Our aim is to tune the biaxial strain in the (0001) plane until the volume per atom of NbVSe4 (P-6m2) equals 20.48 Å³ within 0.05 Å³, with every step computed using PBE+D3(BJ) in GPAW. For this question we are restricted to runs at -1.6, -0.8, 0, +0.8 and +1.6 %.

We begin at 0 %, where the calculation yields 20.22 Å³.

The result up to this point is too low. It is known that stretching a crystal usually gives it more volume, so the setting has to be shifted accordingly, and with +0.8 % the calculation gives 20.47 Å³.

The result is close enough to the target value of 20.48 Å³ to fall within the tolerance, and the search is complete after two runs.